The aim here is to find at which strain along [0001] under uniaxial stress the uniaxial stress of Mn2TeS (R-3m) comes to 2.339 GPa, within 0.200 GPa. I answer this with PET-OMat-S calculations in UPET. Calculations can be carried out only at the following settings: -2.4, -1.2, +1.2 and +2.4 %.

The initial calculation at −2.4 % resulted in −2.224 GPa. The value obtained so far was too low. Since more stretching needs more tensile stress, I chose −1.2 % as the next setting, which gave −1.253 GPa.

A straight line through the last two runs reaches the target at about +3.2 %. The nearest available setting is +2.4 %, which gave 2.389 GPa. This is close enough to 2.339 GPa to fall within the tolerance, so no further runs were needed.